Among crystals that contain phosphorus: a crystal with a target band gap

A band gap of 0.52 eV is wanted, within 0.06 eV. The candidates are 10 crystals that contain phosphorus. Each is calculated in turn, with r2SCAN in GPAW. Relaxation of the structures was done beforehand, with rev-vdW-DF2. The candidates are listed below, with their known mean atomic mass.

```
candidate         mean atomic mass (u)
Sb4PI (P4mm)                     107.5
LiPO2 (P4mm)                      17.5
GaP (Fmm2)                        50.3
NiPS3 (C2/m)                      37.2
In2PI (P-6m2)                     96.9
NbWP2Br2 (P-6m2)                  83.1
In2PCl (P-6m2)                    74.0
WP2 (I4/mmm)                      81.9
MnPS3 (C2/m)                      36.4
Mn2AsPS6 (Cm)                     40.8
```

Among crystals that contain phosphorus, a higher mean atomic mass has mostly been found together with a smaller band gap. The choice of candidates is guided by this.

The search begins with NbWP2Br2. It gives 0.00 eV. Too low a value is found. Next comes GaP, whose mean atomic mass is lower, at 50.3 u. The result is 0.53 eV. The crystal sought has therefore been found.